We want to find the biaxial strain in the (010) plane at which Si5C7 (Cm) has a mean nearest-neighbour distance of 1.709 Å, give or take 0.001 Å. The runs use SevenNet-l3i5 in SevenNet 0.13.0. You can choose from -1, -0.5, 0, +0.5 and +1 %. Other settings cannot be run.

Running at +0.5 % first, we obtain 1.712 Å. The result so far is too high. Since stretching a crystal usually moves its atoms apart, the next run moves to -0.5 %, which gives 1.707 Å. A linear estimate from the last two runs suggests -0.10 %. The nearest setting on offer is 0 %, and it gives 1.709 Å. This meets the target within the tolerance. The search took three runs in total.